# Using the strain along [001] under uniaxial stress to reach a given density for NiPd2IrGe2 (P-4m2)

We look for the strain along [001] under uniaxial stress that brings the density of NiPd2IrGe2 (P-4m2) to 11.68 g/cm³, with a tolerance of 0.01 g/cm³, using PET-MAD-S 1.6 calculations in UPET. Calculations can only be run at the following settings: -1.6, -0.8, 0, +0.8 and +1.6 %.

We start at 0 %, which gives 11.63 g/cm³. At this stage the value is too low. We know that stretching a crystal usually lowers its density, so we move to −0.8 % and obtain 11.65 g/cm³. A linear estimate from the last two runs puts the target at about −2.00 %. The nearest setting we can use is −1.6 %, giving 11.68 g/cm³. This result is close enough to the target, so no further runs are needed.